Which of 11 crystals of space group R3 has a minimum direct gap of 0.36 eV, within 0.09 eV? The minimum direct gap is calculated with PBE in GPAW 26.7.0, one candidate at a time. The table below lists the volume per atom of each candidate, taken from earlier calculations.

| candidate | volume per atom (Å³) |
|---|---|
| ZrTiMn2O6 | 11.69 |
| HfZn2SnO6 | 11.80 |
| Si5GeSnC5 | 12.95 |
| HfZn2PbO6 | 12.32 |
| MgCdGe2O6 | 10.91 |
| HfZn2GeO6 | 10.90 |
| ZnPdPb2O6 | 13.27 |
| Si3C3N8 | 9.06 |
| MgZnSiGeO6 | 9.75 |
| HfZn2SiO6 | 10.31 |
| NbAlCd2S6 | 21.63 |

In earlier results for crystals of space group R3, crystals with a larger volume per atom mostly show a smaller minimum direct gap, and the candidates are chosen accordingly.

The first candidate is ZrTiMn2O6, with a minimum direct gap of 1.56 eV.

ZnPdPb2O6 follows, as its volume per atom of 13.27 Å³ is larger and the last result was too high. The result is 0.38 eV.

This matches the target of 0.36 eV within the tolerance, and after two runs the crystal sought has been found.